To find a density of 9.0 g/cm³, within 0.2 g/cm³, among 12 crystals of space group Pm that contain sulfur, we evaluate the candidates one at a time with PBE+D3(BJ) in VASP.

The known mean atomic mass of the candidates is collected in the following table.

```
candidate,mean atomic mass (u)
Ti4SeS7,41.2
Ti2Sn2Te3S5,73.0
TaW3Se6S2,105.9
HfSn3SeS7,69.8
TaReS4,82.6
Nb2W2SeS7,71.4
YTaSe2S4,69.5
Sb8TeSe5S6,84.4
Sn2SeS3,68.8
Re4Te2Se5S,118.9
Sb4Te2Se3S,101.1
TiSn3Se5S3,74.6
```

Among crystals of space group Pm that contain sulfur, a higher mean atomic mass mostly goes with a higher density, as earlier results show. The search uses this to pick candidates.

A calculation for Ti4SeS7, the first candidate, yields 3.6 g/cm³. That is too low, so the next candidate has a higher mean atomic mass: Sb4Te2Se3S, at 101.1 u. It gives 6.1 g/cm³. The result falls short of the target. We turn to a crystal with a higher mean atomic mass, Re4Te2Se5S with 118.9 u, and obtain 9.6 g/cm³. To bring the result down, the next candidate is TaW3Se6S2, whose mean atomic mass of 105.9 u is lower. It gives 9.0 g/cm³. With this result, the search has found the crystal it looks for.